# Target band gap of Cs2AlGaS4 (C2) and the biaxial strain in the (001) plane that yields it

For Cs2AlGaS4 (C2), we vary the biaxial strain in the (001) plane until the band gap matches 3.15 eV within 0.01 eV. All runs use PBEsol in GPAW 26.7.0. The available settings are limited to -2.4, -1.2, 0, +1.2 and +2.4 %.

At +1.2 %, the first calculation yields 3.11 eV. The value falls short of the target. To find the direction, we run a second calculation at +2.4 %, which gives 3.08 eV.

From a straight line through the two most recent runs, the target lies at roughly -0.4 %. At 0 %, the closest available setting, we find 3.15 eV. This satisfies the tolerance, and the search concludes.